Searching crystals of space group Cm that contain phosphorus for a target formation energy

Among 10 crystals of space group Cm that contain phosphorus, the workflow searches for one with a formation energy of -0.380 eV/atom within 0.040 eV/atom. The formation energy is obtained from LDA calculations in SIESTA 5.4.2, one candidate at a time.

For all candidates, the mean atomic mass is available before the search begins. The values are as follows.

| candidate | mean atomic mass (u) |
|---|---|
| Nb2AsP | 72.9 |
| AlGa2InAsP3 | 56.1 |
| Al4As3P | 45.5 |
| In4As2PN | 81.8 |
| In4SbPN2 | 80.0 |
| In2PN | 68.7 |
| Ta2PdP3F3 | 68.7 |
| In4As3P | 89.4 |
| In6Sb2As3P | 99.0 |
| Ga4As3P | 66.8 |

Previous results for crystals of space group Cm that contain phosphorus point to a common trend, in which candidates with a higher mean atomic mass mostly have a higher formation energy. This trend is used to pick the next candidate.

For the first candidate, In4SbPN2, the calculation gives 0.042 eV/atom. To bring the value down, the next candidate should have a lower mean atomic mass. The choice is Ga4As3P, at 66.8 u, which gives -0.333 eV/atom. Because the value is too high, the search turns to AlGa2InAsP3, which has a lower mean atomic mass (56.1 u). The calculation gives -0.360 eV/atom. This crystal is the one that was looked for, so the search ends here.